The band gap is to be calculated, candidate by candidate, for 12 crystals that contain caesium until one matches 2.21 eV within 0.20 eV. All runs use LDA in GPAW. Previous calculations provide the following values of formation energy for the candidates:

```json
[
  {"candidate": "CsAlO2", "structure": "Fd-3m", "formation energy (eV/atom)": -2.8252},
  {"candidate": "Cs2Hg2Sb2SeS5", "structure": "Cm", "formation energy (eV/atom)": -0.6087},
  {"candidate": "CsW2O6", "structure": "Fd-3m", "formation energy (eV/atom)": -2.5366},
  {"candidate": "CsTlI3", "structure": "cubic perovskite", "formation energy (eV/atom)": -1.1653},
  {"candidate": "Cs4BrCl3", "structure": "Pmmm", "formation energy (eV/atom)": -2.1473},
  {"candidate": "CsSn4As3", "structure": "P4/mmm", "formation energy (eV/atom)": -0.0546},
  {"candidate": "Cs2CoAsI", "structure": "Ima2", "formation energy (eV/atom)": -0.5238},
  {"candidate": "Cs2Cd2Sb2SeS5", "structure": "Cm", "formation energy (eV/atom)": -0.7280},
  {"candidate": "CsRb3WSeO6", "structure": "P3", "formation energy (eV/atom)": -1.8360},
  {"candidate": "Cs2Zn3TeN2", "structure": "P6/mmm", "formation energy (eV/atom)": -0.2617},
  {"candidate": "CsPbI3", "structure": "cubic perovskite", "formation energy (eV/atom)": -1.2904},
  {"candidate": "Cs4GeSnPb2I12", "structure": "Pm", "formation energy (eV/atom)": -1.2902}
]
```

Prior data on crystals that contain caesium link a higher formation energy with a smaller band gap in most cases. This relation directs the search. The search begins with CsSn4As3. Its calculated band gap is 0.00 eV. To raise the result, the search moves to a lower formation energy with Cs4GeSnPb2I12 (-1.2902 eV/atom), which gives 1.84 eV. Drawing a straight line through the last two results suggests a formation energy near -1.5387 eV/atom. The nearest remaining candidate is CsPbI3 (-1.2904 eV/atom), giving 0.93 eV. The result for CsPbI3 moved away from the target, against the rule of thumb, so formation energy does not account for everything. To raise the result, the search moves to a lower formation energy with CsRb3WSeO6 (-1.8360 eV/atom), which gives 2.31 eV. No further candidates need to be examined, since this crystal meets the tolerance.